Let's find the share of As replaced by Sb at which the volume per atom of Al4As3P (P-43m) hits 26.734 Å³, within 0.200 Å³. We use UPET with PET-OMat-S+D3(BJ) for each run. The settings we can run are 0, 33.3, 66.7 and 100 %, and those are the only ones available to us.

We begin at 66.7 %, which gives 25.086 Å³. The value is below the target, and one point doesn't show us the direction. A second run at 0 % gives 22.104 Å³. We moved away from the target there. So the next run is on the other side, at 100 %, and gives 26.641 Å³. That is within the tolerance of the target, so the search ends here.